For CoAgO2 (R-3m), we look for the shear strain between [0001] and [11-20] at which the minimum optical phonon frequency comes to 94 cm⁻¹, allowing 1 cm⁻¹ either way. We use PET-OMat-S+D3(BJ) in UPET 0.3.1 for each calculation. We can only run the calculations at the following settings: 0, +1.5, +3 and +4.5 %. Values in between are not available.

The first run, at 0 %, gives 88 cm⁻¹.

Here is what we know so far: the first run used the end of the range, and its value is too low. The remaining settings all lie on one side of it. Trying +3 % next, we get 93 cm⁻¹. That is close enough to the target of 94 cm⁻¹, so the search stops here after two runs.